Finding the biaxial strain in the (001) plane that gives K2LiVS4 (Fddd) a target band gap

The target here is a band gap of 1.78 eV for K2LiVS4 (Fddd), accepted within 0.01 eV. Runs at different values of the biaxial strain in the (001) plane are calculated with r2SCAN+rVV10 in VASP until one meets it. The crystal structures used here were relaxed beforehand with PBEsol. Runs are available only at the following settings: -2, -1, 0, +1 and +2 %.

Starting at -2 %, the calculation returns 1.69 eV.

With the first run at the edge of the available settings already too low, the search can only continue in one direction. It proceeds to 0 %, where the result is 1.78 eV. This meets the target: at 0 %, the result is 1.78 eV. In total, two runs were needed.